## How to tune the volume per atom of MoSi2 (I4/mmm) through the pressure

Our goal is a volume per atom of 13.21 Å³ for MoSi2 (I4/mmm), within 0.03 Å³, and the setting we can change is the pressure. We find it by running PBEsol calculations in GPAW 26.7.0. It helps to know from the start that runs are possible only at 0, 3, 6 and 12 GPa and at no setting in between.

As a starting point we choose 0 GPa, and the calculation gives 13.31 Å³.

Let us use what we know from physics. The current value is too high, and pressure lowers the volume per atom. That points us toward 6 GPa, and the calculation gives 12.97 Å³.

A straight line through the last two runs reaches the target at about 1.8 GPa. The nearest setting available is 3 GPa, and it gives 13.14 Å³.

Here no available setting gives the target. The neighbouring settings 0 GPa and 3 GPa give results on either side of 13.21 Å³, yet both fall outside the tolerance. The nearest result comes from 3 GPa, which gives 13.14 Å³. If we draw a straight line between the two results, it meets the target at about 1.8 GPa.

The following table gathers the runs we have just walked through, from first to last.

```
pressure (GPa),volume per atom (Å³)
0,13.31
6,12.97
3,13.14
```